**Screening bulk moduli of crystals that contain silver**

Which of 10 crystals that contain silver has a bulk modulus of 64 GPa, within 3 GPa? Candidates are calculated one at a time with MACE-MPA-0 in MACE 0.3.16.

Previous calculations give these volumes per atom for the candidates.

```
candidate,structure,volume per atom (Å³)
Al4CuAg,I422,16.441
MnIn2AgS4,I-42m,24.959
GaInAg2O4,P-6m2,13.977
Mg2Ag5,C2/m,18.182
AgMo,R-3m,16.457
Ba2LaAg5O6,C2/m,17.603
Y4GaAgHg2,R-3m,24.767
AlAg6Pb,Pmm2,18.994
MgAgAsS3,Cc,23.054
Li2AgBi,Cmcm,21.709
```

Among crystals that contain silver, a larger volume per atom has mostly gone with a lower bulk modulus in earlier results, so the choice is made with that in mind.

A first calculation on MnIn2AgS4 returns 47 GPa. The result lies below the target, so the search moves to a smaller volume per atom. MgAgAsS3, at 23.054 Å³, gives 35 GPa. The result for MgAgAsS3 moved away from the target, against the rule of thumb, so volume per atom is not all that counts. The search goes on. With the value too low, Li2AgBi comes next for its smaller volume per atom of 21.709 Å³, and it gives 29 GPa. Li2AgBi moves the value away from the target, contrary to the rule of thumb. The volume per atom alone does not decide the outcome, so the search continues. With the value too low, Mg2Ag5 comes next for its smaller volume per atom of 18.182 Å³, and it gives 70 GPa. The two most recent results, joined by a straight line, point to a volume per atom of roughly 18.698 Å³. AlAg6Pb, with 18.994 Å³, is the nearest remaining candidate, and its calculation gave 66 GPa. Found it. This crystal meets the tolerance after five runs.